This section describes a search among 13 crystals of two elements for one whose longitudinal speed of sound equals 5.269 km/s, within 0.100 km/s. Each candidate is calculated individually with PET-OMat-S in UPET 0.3.1. Values of the mean nearest-neighbour distance from earlier calculations are available for each candidate and are shown in the table below.

```
candidate           mean nearest-neighbour distance (Å)
SiGe2 (P3m1)                                       2.43
GaPd2 (P-62m)                                      2.62
Si3Sn (P-4m2)                                      2.45
CuAg3 (Cu3Au type)                                 2.85
Pd3Sn (Cu3Au type)                                 2.86
Ta7W (P2/m)                                        2.82
FeAu7 (Fm-3m)                                      2.91
Fe4Ni (Fmmm)                                       2.45
WB (I4_1/amd)                                      2.11
ZnRh (CsCl type)                                   2.62
In2Pt (I4/mcm)                                     2.86
Si5Sn3 (P-43m)                                     2.49
CoCu3 (I4/mmm)                                     2.53
```

Earlier results for crystals of two elements show that those with a larger mean nearest-neighbour distance mostly have a lower longitudinal speed of sound. This relation is used to guide the choice of candidates. The first candidate is Pd3Sn, whose longitudinal speed of sound comes out as 4.473 km/s. Being below the target, this result points to a crystal with a smaller mean nearest-neighbour distance. GaPd2, whose mean nearest-neighbour distance is 2.62 Å, gives 4.378 km/s. For GaPd2, the value departs from the target rather than approaching it. This indicates that other factors besides the mean nearest-neighbour distance play a role. The search goes on. Since the result falls short of the target, the next candidate should have a smaller mean nearest-neighbour distance. SiGe2, at 2.43 Å, is selected and yields 5.589 km/s. Fitting a straight line to the last two points gives a mean nearest-neighbour distance of roughly 2.48 Å for the target. Among the candidates left, Si5Sn3, with 2.49 Å, is closest. Its result is 5.275 km/s. This crystal is therefore the one sought, and the search ends after four runs.